## Finding a match for a given volume per atom in crystals that contain tungsten

There are 16 crystals that contain tungsten. We need one with a volume per atom of 16.735 Å³ within 0.300 Å³. Each candidate is run separately with PBE+D3(BJ) in GPAW. The table lists the known mean atomic mass of each candidate.

| candidate | structure | mean atomic mass (u) |
|---|---|---|
| NbWSe3S | Cm | 91 |
| WPF | P-6m2 | 78 |
| ZrW3Se4S4 | P3m1 | 91 |
| NbWTe4 | P2_1/m | 131 |
| Ta2PtWSe8 | P3m1 | 114 |
| WMo3Se2S6 | P-6m2 | 68 |
| HfW2SnS8 | Pmm2 | 77 |
| HfVW2S8 | Pmm2 | 71 |
| W3MoTe8 | Pm | 139 |
| WMoP2Cl2 | P-6m2 | 69 |
| VWS4 | C2/m | 61 |
| TaW3SeS7 | P3m1 | 86 |
| TaWTeSe3 | P3m1 | 122 |
| ReW3Se7S | P3m1 | 110 |
| NbW3Se6S2 | P3m1 | 99 |
| HfWTeS3 | P3m1 | 98 |

Earlier results on crystals that contain tungsten are used here. In that group, the volume per atom is mostly larger where the mean atomic mass is higher. We start with ReW3Se7S. Result: 19.290 Å³. Too high, so we look for a lower mean atomic mass. TaW3SeS7 has 86 u. It gives 18.019 Å³. The last two results, on a straight line, point to a mean atomic mass of about 62 u. VWS4 (61 u) is nearest and gives 16.902 Å³. The target was 16.735 Å³. This crystal meets it, so the search stops.